Finding the pressure that gives ScAl2InN4 (P3m1) a target lattice parameter c

Goal: a lattice parameter c of 10.6977 Å for ScAl2InN4 (P3m1), within 0.0060 Å, by varying the pressure. All runs use PBE in SIESTA 5.4.2. Calculations can be run at 0, 1.5, 3 and 4.5 GPa and at no other settings.

A first run at 0 GPa yields 10.7810 Å. So far the value is too high. Given that pressure usually shortens the lattice parameters, 3 GPa is run next and produces 10.7161 Å.

A straight line through the last two runs reaches the target at about 3.9 GPa. The nearest available setting, 4.5 GPa, gives 10.6852 Å. The results for 3 GPa and 4.5 GPa bracket 10.6977 Å, and no setting lies between them. Both miss the tolerance. 4.5 GPa is the closer, at 10.6852 Å. A straight line through the two results crosses the target at about 3.9 GPa.

Each run from this workflow appears below, in the sequence in which it was made.

<table>
<tr><th>pressure (GPa)</th><th>c (Å)</th></tr>
<tr><td>0</td><td>10.7810</td></tr>
<tr><td>3</td><td>10.7161</td></tr>
<tr><td>4.5</td><td>10.6852</td></tr>
</table>